**Effect of pressure on the Fermi velocity of ScRu (CsCl type)**

Target: a Fermi velocity of 5.225 ×10⁵ m/s for ScRu (CsCl type), within 0.030 ×10⁵ m/s. Setting varied: pressure. Method: PBE in CP2K. Values are available at 0, 4, 8, 12 and 16 GPa. Other settings have no entries.

The search begins at 0 GPa, with a result of 5.129 ×10⁵ m/s. The first result, from an end setting, was too low. Settings on one side are all that is left. We try 8 GPa next. The result is 5.440 ×10⁵ m/s.

A straight line through the last two runs reaches the target at about 2.5 GPa. The nearest available setting is 4 GPa. It gives 5.286 ×10⁵ m/s. The search ends without a match. The target, 5.225 ×10⁵ m/s, falls between the results for 0 GPa and 4 GPa. These are neighbouring settings, but neither is close enough. 4 GPa comes closest, at 5.286 ×10⁵ m/s. Linear interpolation puts the target near 2.4 GPa.